**Finding the biaxial strain in the (0001) plane that gives YAgO2 (P6_3/mmc) a chosen density**

The question here is at which biaxial strain in the (0001) plane the density of YAgO2 (P6_3/mmc) reaches 5.41 g/cm³, to within 0.01 g/cm³. We answer it with optB88-vdW calculations in SIESTA 5.4.2. Keep in mind that the search is limited to the settings 0, +1.2, +2.4 and +3.6 %, because runs can only be carried out at these.

The first run, at +2.4 %, gives 5.49 g/cm³. The result so far is too high. Since stretching a crystal usually lowers its density, the next setting should lie on the side that corrects this, so we ran +3.6 %, which gave 5.40 g/cm³. That is close enough to the target of 5.41 g/cm³, and no further runs were needed. In total the search took two runs.